I looked for the biaxial strain in the (001) plane at which SiGeO4 (Cmmm) has a minimum direct gap of 2.88 eV, allowing 0.02 eV either way, and used WC in Quantum ESPRESSO for every run. The geometries were relaxed with PBEsol in a separate step before I ran these calculations. Runs can be done at 0, +1, +2 and +3 % and at no other setting.

I began with a run at 0 % and got 3.00 eV. My first run used a setting at one end of the available range, and its value was already too high. That left only the settings on one side, so I ran +2 % next, which gave 2.77 eV.

A linear estimate from the last two runs points to about +1.0 %. I used +1 %, the closest available setting, and it gave 2.88 eV. Since this lies within the tolerance, no further runs were needed. The search took three runs in total.